**Screening crystals that contain gallium for a target density**

Calculations with PBE in VASP 6.6.1 were made one candidate at a time to find which of 11 crystals that contain gallium had a density of 10.19 g/cm³, with a tolerance of 0.30 g/cm³. The table below lists the mean atomic mass of the candidates, which was known before the search began.

| candidate | mean atomic mass (u) |
|---|---|
| Al2GaAs3 (Imm2) | 58.08 |
| Ga3Pt2Sn (R3m) | 119.67 |
| AlGaN2O8 (C2) | 21.06 |
| Ga4BiSb3 (P-4m2) | 106.64 |
| Y3GaC (Pm-3m) | 69.69 |
| GaIn5Sb2As4 (Pm) | 98.92 |
| Li2LaGa (Heusler) | 55.63 |
| ZnGa4CdO8 (C2/m) | 41.76 |
| Al5GaN6 (P31m) | 24.06 |
| GaPt (P4/mmm) | 132.40 |
| Al3Ga2SbP4 (Cm) | 46.60 |

The selection was guided by earlier results for crystals that contain gallium, in which the density was mostly higher where the mean atomic mass was higher.

A first calculation, for Li2LaGa, gave a density of 4.51 g/cm³. The value lay below the target. The next candidate therefore had a higher mean atomic mass: Ga3Pt2Sn, with 119.67 u, which gave 10.15 g/cm³. This result met the target of 10.19 g/cm³ within the tolerance, so the crystal sought had been identified after two runs.